To find the biaxial strain in its plane at which ZrS2 (single layer) has an electron affinity of 4.464 eV (within 0.010 eV), I ran a series of PBE0@PBE calculations with GPAW. Before these calculations, all structures had been relaxed with PBEsol. We can run the calculation at -1, 0, +1 and +2 % and at no other setting.

The first run, at +1 %, gives 4.437 eV. The value is below the target. With only one run there is no way to know which direction helps, so a second calculation at +2 % follows and yields 4.372 eV.

Reversing direction after a step the wrong way, the run at 0 % gives 4.503 eV. Both 0 % and +1 % were run, and the target of 4.464 eV sits between their results, but neither is close enough to count. Of the two, +1 % is closer at 4.437 eV. Drawing a straight line between the two results gives an estimate of about +0.6 %.